For ScAuSn (half-Heusler), we search for the share of Sn replaced by Ge that yields a transverse speed of sound of 2.36 km/s, allowing a deviation of 0.01 km/s. Each trial is a calculation with r2SCAN in the unnamed code. A run is possible at each of 0, 25, 50, 75 and 100 %, and these are the only settings we can use.

The first run, at 0 %, gives 2.40 km/s.

An extreme setting was used for the first run, and the value it produced is too high. This leaves settings on one side only, and the natural next step is 50 %. That run gives 2.36 km/s. At 50 % we obtain 2.36 km/s, close enough to 2.36 km/s, so the search is complete after two runs.